MoSeS (single layer): adjusting biaxial strain in its plane to reach a given minimum direct gap

We looked for the biaxial strain in its plane that brings the minimum direct gap of MoSeS (single layer) to 1.315 eV (tolerance 0.020 eV), calculating with GFN1-xTB in tblite 0.8.0. We can carry out calculations at 0, +1, +2 and +3 %, and at no other settings.

Starting at 0 %, we obtain 1.367 eV. Starting from an extreme setting gave a value above the target. That leaves only the settings on one side, and +2 % comes next, at 1.157 eV. Since 0 % and +2 % bracket the target, the next run is at +1 %, which gives 1.256 eV. 1.315 eV falls between the results for 0 % and +1 %, two adjacent settings, but neither result is within the tolerance, so no setting qualifies. The best is 0 %, with 1.367 eV. A straight line between them meets the target at roughly +0.5 %.